The task is to find which of 14 crystals of space group P-6m2 that contain oxygen has a Young's modulus of 43.4 GPa, within 6.0 GPa. The Young's modulus is computed with MACE-MPA-0 in MACE, one candidate at a time. For each candidate we already have the mean nearest-neighbour distance from previous calculations, as listed here:

| candidate | mean nearest-neighbour distance (Å) |
|---|---|
| Al2CuAgO4 | 1.936 |
| Lu2ScAlO6 | 2.010 |
| ScTaBO | 2.233 |
| KZn4SbO3 | 2.152 |
| Sc2InCuO4 | 2.032 |
| Y2Te2O | 2.737 |
| BaCaO2 | 2.574 |
| KZn4PO3 | 2.114 |
| Y2ScAlO6 | 2.027 |
| ZnCdO2 | 2.167 |
| KZn4BiO3 | 2.168 |
| KZn4AsO3 | 2.128 |
| Na2CdSnO4 | 2.129 |
| Sc2CdSnO6 | 2.071 |

Earlier results for crystals of space group P-6m2 that contain oxygen show that those with a larger mean nearest-neighbour distance mostly have a lower Young's modulus. We use this to guide the choice of the next candidate. The first candidate is KZn4PO3, and its Young's modulus comes out at 70.3 GPa. To bring the value down toward the target, we try a larger mean nearest-neighbour distance. KZn4BiO3, at 2.168 Å, gives 52.5 GPa. That is above the target, so the next candidate should have a larger mean nearest-neighbour distance: ScTaBO, whose mean nearest-neighbour distance is 2.233 Å. It gives 303.1 GPa. The rule of thumb failed for ScTaBO, whose result moved away from the target. Mean nearest-neighbour distance is only part of the picture, and the search goes on. Since the value is too high, the next choice is Y2Te2O, whose mean nearest-neighbour distance of 2.737 Å is larger. It yields 17.9 GPa. To bring the value up toward the target, we try a smaller mean nearest-neighbour distance. BaCaO2, at 2.574 Å, gives 44.9 GPa. That result is within the tolerance, so this crystal is the one sought.